Here is our question. At which biaxial strain in the (010) plane does the density of Li4BrCl3 (C2/m) reach 2.51 g/cm³, within 0.01 g/cm³? We answer it with PBEsol calculations in VASP. Only the following settings can be chosen for a run: -2.4, -1.2, 0, +1.2 and +2.4 %.

First we try 0 %. We obtain 2.59 g/cm³. The current value is too high. Here the physics helps, since stretching a crystal usually lowers its density. The next setting is therefore +2.4 %. It gives 2.50 g/cm³. The result is close enough to the target of 2.51 g/cm³. We can stop the search now. One last step is an interpolation between the runs. By that estimate, exactly 2.51 g/cm³ lies at about +2.13 %.